Using VASP with rev-vdW-DF2, we change the biaxial strain in the (0001) plane for Sc2Ge2Te5 (P-3m1) until its strain normal to the plane lies within 0.10 % of −1.17 %. The available settings are -1.6, -0.8, +0.8 and +1.6 %, and no others.

The run at +0.8 % comes first and returns −0.58 %. So far the result is too high, and a crystal that is stretched in a plane usually gets thinner across it. The search therefore moves to +1.6 % and obtains −1.15 %. The result is close enough to −1.17 %, and the search ends here.